## Finding a crystal of the desired elastic constant C11 among crystals that contain lead

Among 12 crystals that contain lead, one was sought whose elastic constant C11 came to 400 GPa, to within 10 GPa. The candidates were calculated one by one with PET-OMat-S, using UPET. Earlier calculations had already given the mean nearest-neighbour distance for every candidate. These values are collected below.

| candidate | structure | mean nearest-neighbour distance (Å) |
|---|---|---|
| Ge11Pb5 | P3m1 | 2.6300 |
| Ga2Pb | cubic Laves | 3.1076 |
| ZnPbS2 | P3m1 | 2.4902 |
| Cs2MgPbBr6 | P4/mmm | 3.0132 |
| HfPbSbN | P3m1 | 2.4868 |
| MnPbPF | P4/nmm | 2.3957 |
| PbC3 | P-4m2 | 1.8723 |
| Li2InPb | Heusler | 3.0107 |
| InCuPtPb | F-43m | 2.9448 |
| Si7PbC8 | P3m1 | 1.9081 |
| Fe2SnPbO6 | R3 | 2.0522 |
| SiGe2Pb | R3m | 2.5120 |

In choosing among the candidates, use was made of earlier results for crystals that contain lead: those with a larger mean nearest-neighbour distance had mostly shown a lower elastic constant C11. Starting with SiGe2Pb, the calculation gave 77 GPa. This was too low, so a crystal with a smaller mean nearest-neighbour distance was taken next: PbC3, whose mean nearest-neighbour distance was 1.8723 Å. It gave 391 GPa. This crystal matched the target, and the search was complete after two runs.